The aim is to find the strain along [001] under uniaxial stress at which Mg6ZnCdO8 (P4/mmm) has a transverse strain of 0.6 % (within 0.1 %), using SevenNet-l3i5 calculations carried out with SevenNet. At -2, -1, +1 and +2 %, and at no other setting, runs could be performed.

At +1 %, the initial value is -0.3 %. Because a crystal that is stretched in one direction usually shrinks across it, a result that is too low points to -1 % as the next setting. That run gives 0.3 %. Next, -2 % is chosen as the available setting nearest to -2.0 %, where a straight line through the last two results meets the target. It gives 0.6 %. That is close enough to 0.6 %, and the search concludes after three runs.